Calculations with RPBE+D3(BJ), run in the unnamed plane-wave code, are used here to find which of 11 crystals of two elements has a volume per atom of 9.4 Å³, within a tolerance of 0.4 Å³, testing one candidate at a time.

The following table shows the mean atomic mass of each candidate, a property available before the search begins.

<table>
<tr><th>candidate</th><th>structure</th><th>mean atomic mass (u)</th></tr>
<tr><td>GaAs</td><td>zinc blende</td><td>72</td></tr>
<tr><td>HfC</td><td>rock salt</td><td>95</td></tr>
<tr><td>HgS</td><td>zinc blende</td><td>116</td></tr>
<tr><td>SnO2</td><td>rutile</td><td>50</td></tr>
<tr><td>ZrC</td><td>rock salt</td><td>52</td></tr>
<tr><td>TaC</td><td>rock salt</td><td>96</td></tr>
<tr><td>FeO</td><td>rock salt</td><td>36</td></tr>
<tr><td>NbC</td><td>rock salt</td><td>52</td></tr>
<tr><td>PbF2</td><td>fluorite</td><td>82</td></tr>
<tr><td>ZnSe</td><td>zinc blende</td><td>72</td></tr>
<tr><td>AlN</td><td>zinc blende</td><td>20</td></tr>
</table>

Among crystals of two elements, a higher mean atomic mass has mostly gone together with a larger volume per atom in earlier results, and the search makes use of this.

1. We start with HfC. Its volume per atom is 11.2 Å³.
2. To bring the value down toward the target, we take PbF2, with a lower mean atomic mass of 82 u. Its result is 16.7 Å³.
3. Contrary to what the mean atomic mass suggested, PbF2 takes the result further from the target. The rule of thumb has its limits, and we carry on. To bring the value down toward the target, we take FeO, with a lower mean atomic mass of 36 u. Its result is 9.5 Å³.

The target of 9.4 Å³ has now been reached closely enough, and this crystal ends the search after three runs.